### Looking through crystals of space group C2/m for the right formation energy

The task is to find which of 10 crystals of space group C2/m has a formation energy of −2.0309 eV/atom, within 0.0900 eV/atom. We shall calculate the formation energy with LDA in VASP 6.6.1, taking one candidate after another.

Earlier calculations provide the following values of the mean nearest-neighbour distance for the candidates.

```
candidate  mean nearest-neighbour distance (Å)
CoNi6Pt7                                 2.577
ScGaN2                                   2.116
Ge3SnO8                                  1.895
Al5Tl2                                   2.783
La2AlGaS6                                2.465
Sc2Ti2O7                                 1.859
Na3Pb2                                   3.256
YSc3In2N6                                2.246
Al5In2                                   2.784
Al5Ga2                                   2.777
```

Earlier results for crystals of space group C2/m show that those with a larger mean nearest-neighbour distance mostly have a higher formation energy. We use this to guide our choice.

First, ScGaN2: the calculation gives −1.2884 eV/atom. We are above the target, so we go to Sc2Ti2O7, whose mean nearest-neighbour distance is smaller at 1.859 Å. This gives −3.6608 eV/atom. Using a linear estimate from the last two results, the target should lie at a mean nearest-neighbour distance of about 2.036 Å. The nearest candidate left is Ge3SnO8, at 1.895 Å, which gives −2.0557 eV/atom. This is close enough, so this crystal is our answer after three runs.